This search looked for the strain along [111] under uniaxial stress that brought the volume per atom of Cs2SnI6 (Fm-3m) to 48.62 Å³, within 0.02 Å³, using PET-OMat-S calculations in UPET. The calculations could be set up only at the following settings: -2.25, -1.5, -0.75 and 0 %.

A first run was made at 0 %, giving 48.76 Å³.

The last value was too high. The next setting, -1.5 %, was taken from the side indicated by the fact that stretching a crystal usually gives it more volume, and the run gave 48.51 Å³.

A straight line through the last two runs reached the target at about -0.84 %. The nearest available setting was -0.75 %, which gave 48.63 Å³.

This met the target within the tolerance. In all, three runs were made.